On the choice of share of Se replaced by As for a specified lattice parameter b in Cu2Se (Cmcm)

The target is a lattice parameter b of 7.554 Å for Cu2Se (Cmcm), with a tolerance of 0.003 Å. The share of Se replaced by As is varied between runs, each calculated with PET-OMat-S in UPET. At settings other than 0, 6.25, 12.5 and 25 %, no runs could be done.

The search begins at 6.25 %, where the result is 7.509 Å. The result falls short of the target, and one run alone does not show which way the setting should change. A second run at 25 % gives 7.553 Å. The result therefore agrees with the target of 7.554 Å within the tolerance, and no further run is needed.